What biaxial strain in the (110) plane puts the volume per atom of YSc2N3 (I4/mmm) at 12.01 Å³? Within 0.02 Å³ is good enough. We try settings one by one with PBEsol in Quantum ESPRESSO. We can't pick any setting we like. We can run at -2.25, -1.5, -0.75 and 0 %, and only there.

The first run is at −2.25 %, and it gives 11.88 Å³. Our value is too low. Because stretching a crystal usually gives it more volume, the next step is −0.75 %. It gives 12.15 Å³. Put a straight line through those two points. The target sits at roughly −1.53 %. We run −1.5 %, the nearest setting, and get 12.01 Å³. This one is within the tolerance. So we are finished. It took three runs.